Our aim is a crystal with an elastic constant C11 of 173 GPa, within 4 GPa, among 12 crystals that contain phosphorus. We calculate candidates one after the other with MACE-MPA-0 in MACE. Earlier calculations provide the mean nearest-neighbour distance of each candidate, listed below.

<table>
<tr><th>candidate</th><th>structure</th><th>mean nearest-neighbour distance (Å)</th></tr>
<tr><td>AlIn5As2P4</td><td>P3m1</td><td>2.550</td></tr>
<tr><td>AlSb2P3</td><td>P-6m2</td><td>2.514</td></tr>
<tr><td>Al3CuP2S2</td><td>P-4m2</td><td>2.337</td></tr>
<tr><td>Al2AsP</td><td>R3m</td><td>2.403</td></tr>
<tr><td>FeMoAsP</td><td>P3m1</td><td>2.349</td></tr>
<tr><td>AlGa2PN2</td><td>P3m1</td><td>2.019</td></tr>
<tr><td>La2PN</td><td>P4/mmm</td><td>2.847</td></tr>
<tr><td>Mg2PCl</td><td>R3m</td><td>2.457</td></tr>
<tr><td>Al6P2C3</td><td>R-3m</td><td>2.095</td></tr>
<tr><td>Mg3Ni3P4</td><td>P-43m</td><td>2.363</td></tr>
<tr><td>Sc2PCl3</td><td>P4/mmm</td><td>2.567</td></tr>
<tr><td>CsP2</td><td>cubic Laves</td><td>3.121</td></tr>
</table>

For crystals that contain phosphorus, earlier results show that the elastic constant C11 mostly falls as the mean nearest-neighbour distance rises, with a larger mean nearest-neighbour distance giving a lower elastic constant C11. This steers the search.

The search begins with AlIn5As2P4. Its elastic constant C11 is 102 GPa. We are below the target and move to a smaller mean nearest-neighbour distance: Al6P2C3, at 2.095 Å, yields 171 GPa. The result identifies this crystal as the one sought, which completes the search.